### Searching crystals of three elements for a chosen Young's modulus

Among 11 crystals of three elements, we calculate the Young's modulus of one candidate at a time with PET-OMat-S+D3(BJ) in UPET, looking for one within 10.00 GPa of 174.25 GPa. We can start from earlier results, which give the following values of volume per atom for the candidates.

```
candidate,volume per atom (Å³)
NbRuSb (half-Heusler),19.2
Bi2TeSe (P3m1),31.5
Sb2TeSe2 (C2/m),28.2
LiZnN (half-Heusler),9.5
Zn7Se2S5 (R3m),20.3
ZrHf2Se6 (P-31m),24.3
Sc4InN5 (I4/m),11.5
SbSeS (C2/m),24.2
B3AsP2 (Imm2),12.1
Al5AsP4 (Imm2),20.7
Cd2PI (R3m),31.2
```

Earlier results for crystals of three elements offer a useful guide: those with a larger volume per atom mostly have a lower Young's modulus.

The search begins with Zn7Se2S5, giving 83.77 GPa.

The result is below the target, so we turn to a crystal with a smaller volume per atom, namely B3AsP2 (12.1 Å³), which gives 322.47 GPa.

The last two results, joined by a straight line, reach the target at a volume per atom of about 17.2 Å³. Among the remaining crystals, NbRuSb is nearest with 19.2 Å³, giving 179.30 GPa.

This is the crystal we were looking for.